The question was which of 12 crystals that contain zinc had a maximum zone-centre phonon frequency without LO shift of 632 cm⁻¹, within 10 cm⁻¹. It was answered by MACE-MPA-0 calculations in MACE 0.3.16, one candidate after another. The table below lists the bulk modulus of the candidates, taken from earlier calculations.

```
candidate          bulk modulus (GPa)
Zn3HgSe2S2 (P3m1)                57.4
MgZn2CdSe4 (P3m1)                48.1
Ca8ZnSnO10 (R-3m)               108.5
ZnSnO3 (R32)                    157.1
LaZn2SbO6 (R-3)                 126.9
Zn2BeHgS4 (P3m1)                 68.1
MgZn4O8 (F-43m)                  67.0
Li2ZnGeO4 (C2/m)                108.7
MgZn2Te2Se (Cm)                  42.5
Mg2ZnBeTe4 (R3m)                 45.9
Ca8ZnCdO10 (R-3m)               110.8
Ti2VMn2Zn3 (Amm2)               103.8
```

Earlier results for crystals that contain zinc showed that those with a higher bulk modulus mostly had a higher maximum zone-centre phonon frequency without LO shift. This guided the choice of candidates.

The first candidate was MgZn2CdSe4, with a maximum zone-centre phonon frequency without LO shift of 293 cm⁻¹.

Being too low, this pointed to a crystal with a higher bulk modulus. The choice was LaZn2SbO6, with 126.9 GPa, and it gave 638 cm⁻¹.

With this, the crystal matching 632 cm⁻¹ had been found, after two runs.